For Ga2TeSe (P-6m2), the strain along [1-100] under uniaxial stress yielding a mean nearest-neighbour distance of 2.5174 Å to within 0.0004 Å is sought. PBE+D3(BJ) calculations with GPAW are used for this purpose. The search was confined to the discrete settings -1.6, -0.8, 0, +0.8 and +1.6 %.

The search is started at −0.8 %, where 2.5129 Å is obtained. The current value was too low. Given that stretching a crystal usually moves its atoms apart, a run at +0.8 % was carried out, and 2.5177 Å was found. With this value, the target of 2.5174 Å is reached within the tolerance after two runs, and the search was stopped. The setting corresponding to exactly 2.5174 Å is estimated by interpolation at roughly +0.700 %.